### Screening of crystals of space group P4/mmm by elastic constant C11

Among 11 crystals of space group P4/mmm, the one with an elastic constant C11 of 291 GPa, within 5 GPa, is sought. The elastic constant C11 is calculated with MACE-MPA-0 in MACE for one candidate at a time. For each candidate, the volume per atom obtained in earlier calculations is shown below.

```
candidate,volume per atom (Å³)
NbCrSiC,12.46
Nb2MnFe,14.41
TaAlPt2,15.25
Ba3Zr2HfO9,15.24
Ba2TaRuO6,14.02
K2BrCl,30.39
ZrNiSi2,14.29
Ti2RuMo,15.23
La3Al2RuO9,11.61
TiVC2,9.48
MnFe2Ni,11.15
```

Among crystals of space group P4/mmm, earlier results show that the elastic constant C11 is mostly lower where the volume per atom is larger. The candidates are chosen with this in mind. The first candidate is TiVC2, for which an elastic constant C11 of 570 GPa is obtained. This result is above the target, so a crystal with a larger volume per atom is taken next: Ba3Zr2HfO9, whose volume per atom is 15.24 Å³. It gives 291 GPa. The target is thereby met within the tolerance, and this crystal is taken as the one looked for.